Which of 15 crystals of four elements has a mean nearest-neighbour distance of 1.466 Å, within 0.040 Å? The mean nearest-neighbour distance is calculated with MACE-MPA-0 in MACE, one candidate at a time. The mean atomic mass of each candidate is already known and is listed below.

| candidate | mean atomic mass (u) |
|---|---|
| CsLiTa2O6 (Fm-3m) | 60 |
| Gd4BiSbS4 (P4/mmm) | 109 |
| TaFePb2O6 (Pmna) | 75 |
| HfTiAl4C5 (R3m) | 36 |
| CaMgC2O6 (R-3) | 18 |
| Pb5TeSeS3 (R3m) | 134 |
| Zr2TiSnO8 (I-42m) | 40 |
| KNb2AlO6 (P4/mmm) | 35 |
| Sr4BiSb4P3 (I4mm) | 95 |
| HfAl2SnO6 (R3) | 45 |
| TiNb2CN2 (I4mm) | 46 |
| K2TaNbO6 (Cm) | 45 |
| YSc3In4N8 (P3m1) | 50 |
| Ca3TiAs2C (P-6m2) | 47 |
| ZrTiFe2H2 (Amm2) | 42 |

Among crystals of four elements, a higher mean atomic mass has mostly gone with a larger mean nearest-neighbour distance in earlier results. That is used here to pick candidates.

The search opens with Ca3TiAs2C, and the result is 2.628 Å. The result is above the target. Moving to a lower mean atomic mass, we try KNb2AlO6 (35 u), which gives 2.192 Å. That is too high, so a crystal with a lower mean atomic mass is next: CaMgC2O6, whose mean atomic mass is 18 u. It gives 1.490 Å. This is the crystal we were looking for, found after three runs.